I want to find which of 10 crystals that contain calcium has a minimum direct gap of 3.12 eV, within 0.09 eV. I calculate the minimum direct gap one candidate at a time with LDA (VWN) in FLEUR. The geometries come from an earlier relaxation with PBEsol.

Each candidate is listed with its mean atomic mass, known beforehand.

| candidate | structure | mean atomic mass (u) |
|---|---|---|
| CaLiH3 | cubic perovskite | 10.01 |
| CaS | rock salt | 36.07 |
| K2Ca2BrCl5 | Cmmm | 41.55 |
| SrCaO2 | Pnma | 39.92 |
| Ca2TeSe | P4mm | 71.68 |
| Ca3Sb2 | P-3m1 | 72.75 |
| CaCd2As2 | P-3m1 | 82.95 |
| CaCdO2 | P4/mmm | 46.12 |
| CaMgAsI | Pmm2 | 66.55 |
| Sr2CaWO6 | Fm-3m | 49.52 |

I rely on a trend seen in earlier results for crystals that contain calcium: those with a higher mean atomic mass mostly have a smaller minimum direct gap. My first calculation is for Ca2TeSe. The result is 1.33 eV. The value falls short, so the next candidate is SrCaO2, with the lower mean atomic mass of 39.92 u. I get 3.08 eV. The result is close enough to 3.12 eV, which makes this the crystal I was after.